For PdTe2 (CdI2 type), we look for the thickness of a film with (10-10) faces at which the surface energy comes to 0.260 J/m², allowing 0.006 J/m² either way. We use PBE in the unnamed code for each calculation. For this question, the runs are limited to 7.1, 10.6, 14.2 and 17.7 Å. Other settings cannot be computed here.

Our first run is at 14.2 Å. It gives 0.354 J/m². This value is above the target. With only one run, we cannot yet tell which direction helps, so we try 10.6 Å next and get 0.321 J/m².

That was the right direction, but we are still short of the target. Going on to 7.1 Å gives 0.263 J/m². This falls within the tolerance, so the search is finished.